Selecting a crystal by shear modulus from crystals that contain zinc

This search looks for a crystal with a shear modulus of 38 GPa, within 2 GPa, among 11 crystals that contain zinc. Each candidate in turn gets a SevenNet-0 calculation in SevenNet.

From earlier calculations, the formation energy of every candidate is already known:

```
candidate,formation energy (eV/atom)
Zn2HgTe2Se (P3m1),-0.40
Mg3Zn2O5 (C2/m),-2.18
Zn2Ga2CdO6 (R3m),-1.52
MgZnGeSnO6 (R3),-1.85
BaCaLiMgZn2 (Pm),-0.15
Zn2Al3 (C2/m),0.02
ZnBeS2 (I-42d),-0.94
TaZnO3 (cubic perovskite),-1.93
MgZnIn4N4F4 (F-43m),-0.80
ZnGeSnO4 (Imma),-1.26
Zn3CdO4 (P-43m),-1.34
```

The search draws on earlier results for crystals that contain zinc, which show that a higher formation energy mostly comes with a lower shear modulus.

We start with MgZnIn4N4F4, which gives 25 GPa.

To bring the result up toward the target, we choose a lower formation energy: ZnGeSnO4 with -1.26 eV/atom, giving 37 GPa.

This crystal matches the target of 38 GPa, so no further candidate is needed.